### Searching films with (001) faces for a wanted electron affinity

Which of 11 films with (001) faces has an electron affinity of 0.866 eV, within 0.100 eV? The electron affinity is calculated with HSE06 in Quantum ESPRESSO, one candidate at a time. Structures were not relaxed with the method used here but earlier, with PBEsol.

Before starting, look at the band gap of the candidates, which earlier calculations provide:

| candidate | crystal structure | film | band gap (eV) |
|---|---|---|---|
| CsBr(001) | rock salt | 7.2 Å | 5.31 |
| Ba2Cl3F(001) | – | 9 Å, F at the surface | 5.98 |
| CsI3(001) | Pnma | 10.1 Å | 2.72 |
| SrH2(001) | – | 14 Å, H at the surface | 3.84 |
| CsKH2(001) | – | 11 Å, Cs at the surface | 1.96 |
| Li2Cu4S3(001) | – | 8 Å, Li at the surface | 1.59 |
| LuN(001) | rock salt | 14.1 Å | 1.08 |
| Si(001) | diamond | 8.2 Å, H-capped | 2.18 |
| NaSi2(001) | P4_132 | 6.4 Å | 0.59 |
| KNaH2(001) | – | 11 Å, Na at the surface | 3.81 |
| CsCl(001) | rock salt | 13.8 Å | 5.85 |

For films with (001) faces, the band gap and the electron affinity mostly move in opposite directions in earlier results, with a larger band gap going with a smaller electron affinity. The choice below follows this.

The first candidate is KNaH2(001), with an electron affinity of 1.212 eV. With the value above the target, SrH2(001) is chosen for its larger band gap of 3.84 eV. It yields 0.965 eV. Here the search ends, since this is the crystal we wanted.